# Selecting from films that contain silver by work function

Exercise: search 13 films that contain silver for a work function of 3.53 eV. The tolerance is 0.07 eV. We calculate one candidate at a time with PBE in CP2K. Before starting, we collect the mean nearest-neighbour distance of each candidate. These results come from earlier calculations and appear in the table below.

| candidate | crystal structure | film | mean nearest-neighbour distance (Å) |
|---|---|---|---|
| Sr2ZnAg3(110) | – | 8 Å, Zn at the surface | 2.922 |
| Sr2LiAg3(110) | – | 8 Å, Li at the surface | 2.963 |
| Ni2CuAg(101) | – | 8 Å, Ag at the surface | 2.441 |
| TaAgW3(010) | Cm | 6.8 Å | 2.684 |
| Zr2Ag(001) | I4/mmm | 12.1 Å | 3.015 |
| InAgO2(10-10) | R-3m | 3.9 Å | 2.065 |
| AlAg(111) | – | 10 Å, Al at the surface | 2.850 |
| ScAg(110) | CsCl type | 9.6 Å | 2.887 |
| AgAu(11-20) | R-3m | 5.9 Å | 2.807 |
| CuAg2Sn(010) | P2_1/m | 9.3 Å | 2.753 |
| VNiAg(001) | – | 8 Å, Ag at the surface | 2.495 |
| Zr4CuAgPt2(110) | – | 9 Å, Ag at the surface | 2.812 |
| Ag3Sn(100) | Pmmn | 7.3 Å | 2.993 |

Among films that contain silver, a larger mean nearest-neighbour distance mostly goes with a smaller work function. This is known from earlier results. It helps us choose the next candidate.

We start with Sr2ZnAg3(110). The calculation gives 3.13 eV. We are below the target. We therefore move to a smaller mean nearest-neighbour distance. The candidate Zr4CuAgPt2(110) has 2.812 Å and gives 3.79 eV. A straight line through the last two results puts the target at a mean nearest-neighbour distance of about 2.855 Å. Of the remaining crystals, AlAg(111) comes nearest, with 2.850 Å. It gives 4.54 eV. The result for AlAg(111) moved away from the target. This goes against the rule of thumb. Clearly the mean nearest-neighbour distance is not all that counts. We continue the search. We are above the target. We therefore move to a larger mean nearest-neighbour distance. The candidate ScAg(110) has 2.887 Å and gives 3.55 eV. The tolerance is met. We have found the crystal after four runs.